Screening crystals with the cubic perovskite structure by shear modulus

We search 14 crystals with the cubic perovskite structure for a shear modulus of 130.70 GPa, with a tolerance of 3.00 GPa, calculating one candidate at a time with PBE in VASP.

The following table gives the formation energy for each candidate, as found in earlier calculations.

| candidate | formation energy (eV/atom) |
|---|---|
| RbSnBr3 | -1.27 |
| RbMnF3 | -2.58 |
| KCdCl3 | -1.43 |
| CsBaI3 | -1.77 |
| YTiO3 | -2.98 |
| AlInO3 | -1.84 |
| LaAlO3 | -3.31 |
| BaIrO3 | -1.46 |
| CaTaO3 | -2.77 |
| SrZrO3 | -3.27 |
| CsPbI3 | -1.13 |
| RbGeBr3 | -1.16 |
| LiPbI3 | -0.66 |
| CsMnF3 | -2.55 |

Among crystals with the cubic perovskite structure, a higher formation energy has mostly gone with a lower shear modulus in earlier results. This helps us decide which candidate to try.

1. The search begins with CaTaO3, for which the result is 58.93 GPa.
2. This is too low, so the next candidate should have a lower formation energy: LaAlO3, with -3.31 eV/atom. It gives 129.34 GPa.

As this falls within the tolerance, the search ends with this crystal, after two runs in total.